### Selecting one of the films that contain calcium by its ionisation energy

The task is to find, among 9 films that contain calcium, one with an ionisation energy of 8.63 eV ± 0.10 eV. Candidates are calculated one after another with HSE06@PBE in GPAW. All calculations start from structures that were relaxed earlier with PBEsol.

Before the search starts, the band gap of the candidates is already available from earlier calculations. The values are collected here.

```
candidate,crystal structure,film,band gap (eV)
CaCd2Sb2(10-11),P-3m1,10.6 Å,1.054
CaC2(010),C2/c,4.1 Å,4.825
SrCaS2(110),–,"8 Å, Ca at the surface",3.378
Ca2HN(10-10),P-3m1,15.0 Å,1.380
Sr2Ca2SiGe(100),Pmn2_1,9.8 Å,0.586
Ca2SbCl(11-20),P3m1,11.4 Å,1.854
CaCdF4(11-20),R-3m,7.6 Å,6.137
CaMgC2N4(010),C2/m,8.6 Å,4.093
Ba2CaB2O6(100),C2/m,4.2 Å,3.731
```

Among films that contain calcium, a larger band gap has mostly gone together with a higher ionisation energy in earlier results. The search uses this as a guide.

Starting with Ca2HN(10-10), the calculated ionisation energy is 2.68 eV. Because the last result falls short of the target, CaCdF4(11-20) is taken next for its larger band gap of 6.137 eV. Its result is 8.69 eV. The result matches the target of 8.63 eV within the tolerance, and this crystal is the one sought. The search ends after two runs.